## Choosing the pressure that gives GaAlP2 (P3m1) a wanted minimum direct gap

At which pressure does the minimum direct gap of GaAlP2 (P3m1) come to 1.595 eV, within 0.030 eV? This is answered with calculations in SIESTA 5.4.2, using LDA. Calculations are available only at 0, 5, 10 and 20 GPa.

We begin with a run at 5 GPa. This gives 1.800 eV. The result is above the target. A single run gives no direction. So a second run follows at 0 GPa, and it gives 1.590 eV.

The result falls inside the tolerance. The search is complete. An interpolation between the runs puts exactly 1.595 eV at about 0.12 GPa.